The question: which of 10 crystals of four elements has a maximum zone-centre phonon frequency without LO shift of 3188 cm⁻¹, within 20 cm⁻¹? We calculate the maximum zone-centre phonon frequency without LO shift with PET-MAD-S 1.6+D3(BJ) in UPET, one candidate at a time.

Earlier calculations give us the volume per atom of every candidate, listed below.

```
candidate    structure  volume per atom (Å³)
Ga3In2SbAs4      I-4m2                 25.73
Y6ScAlN8          C2/m                 13.36
YSc2AlN4          P2/m                 11.42
ScSbTeSe2          R3m                 27.24
GaIn5Sb4P2          Cm                 30.17
Li2AgPSe4        I-42m                 22.53
ScGaInN3          P3m1                 10.92
H2C11OF4           P-1                 10.65
Lu2ScInN4          R3m                 12.36
Ga3In3Sb2N4         Cm                 17.63
```

For crystals of four elements, earlier results suggest a simple rule: a larger volume per atom mostly means a lower maximum zone-centre phonon frequency without LO shift. We follow it here.

1. Our first calculation, for Y6ScAlN8, gives 615 cm⁻¹.
2. Too low, so we move to a smaller volume per atom and try H2C11OF4 (10.65 Å³), which gives 3198 cm⁻¹.

Close enough to 3188 cm⁻¹. This crystal is the one we were after.